Screening crystals that contain aluminium for a target effective electron mass

Among 11 crystals that contain aluminium, one with an effective electron mass within 0.010 mₑ of 0.077 mₑ is sought. Calculations are performed with r2SCAN in VASP for a single candidate at a time. The calculations were performed on structures that had been relaxed with PBEsol beforehand. The candidates and their band gap, as known from earlier calculations, are given in the table below.

<table>
<tr><th>candidate</th><th>band gap (eV)</th></tr>
<tr><td>AlGaIn4N6 (Cm)</td><td>0.760</td></tr>
<tr><td>AlGaInAs3 (Cc)</td><td>1.118</td></tr>
<tr><td>Mg3AlInO6 (R3m)</td><td>2.149</td></tr>
<tr><td>Al4GaSb5 (R3m)</td><td>0.989</td></tr>
<tr><td>Al3InO6 (R3)</td><td>4.432</td></tr>
<tr><td>AlGa2Sb2As (Cm)</td><td>0.485</td></tr>
<tr><td>YAlSi2O7 (C2)</td><td>5.633</td></tr>
<tr><td>GaAlN2 (C2/m)</td><td>2.546</td></tr>
<tr><td>Mg3Al2O6 (R3m)</td><td>4.406</td></tr>
<tr><td>Al7SbAs6 (I-4m2)</td><td>1.431</td></tr>
<tr><td>Al10Sb5As4P (P1)</td><td>1.339</td></tr>
</table>

Earlier results for crystals that contain aluminium show that those with a larger band gap mostly have a larger effective electron mass. This guides the choice of candidates.

The first candidate is GaAlN2, with a calculated effective electron mass of 0.331 mₑ. The value is above the target. A smaller band gap is therefore sought, and AlGa2Sb2As (0.485 eV) is calculated next, giving 0.084 mₑ. This result matches the target within the tolerance, so the crystal is the one being looked for. The search required two runs.